## Tuning the volume per atom of ZnH6C2 (P2_1/c) through the pressure

For ZnH6C2 (P2_1/c), I determine with HSE06+D3 calculations in VASP the pressure at which the volume per atom comes to 8.386 Å³ within 0.100 Å³. I could only run calculations at 0, 1, 2 and 3 GPa, so the answer is restricted to these settings.

At 0 GPa, the first calculation yields 9.969 Å³.

At this point my result was too high. It is known that pressure lowers the volume per atom, so the next setting I chose was 1 GPa, and it yielded 8.975 Å³.

A linear estimate from the last two points gives about 1.6 GPa. I therefore run at 2 GPa, the nearest available setting, and get 8.425 Å³.

This is close enough to 8.386 Å³ to meet the tolerance, and I stopped there.